Among 12 crystals that contain sulfur, which one has a band gap of 0.5 eV, within 0.1 eV? I find out with HSE03 calculations in VASP, one crystal at a time. Before these calculations, I relaxed the crystal structures with a different method, PBE. I list the known mean atomic mass for each candidate here.

```
candidate	mean atomic mass (u)
Sc2CS (P3m1)	33
AlAgSeS (Cc)	61
MnSO4 (Cmcm)	25
Cd2SeS (P3m1)	84
MnHgS2 (P3m1)	80
ScPS4 (I-4)	34
Ga2CdS4 (I-4)	54
TiPbSO2 (Amm2)	64
Au4SeS (Amm2)	150
GeS2 (Pa-3)	46
In2CuAgS4 (I-4)	66
ZnHgSeS (R3m)	94
```

I choose the candidates using a trend from earlier results: among crystals that contain sulfur, the band gap is mostly smaller where the mean atomic mass is higher. I start with In2CuAgS4. The calculation gives 1.0 eV. The result is above the target. I therefore choose MnHgS2, with a higher mean atomic mass of 80 u, and get 0.8 eV. A straight line through the last two results puts the target at a mean atomic mass of about 101 u. Of the candidates left, ZnHgSeS comes nearest (94 u), and it gives 0.5 eV. That fits 0.5 eV within the tolerance, and the search ends after three runs.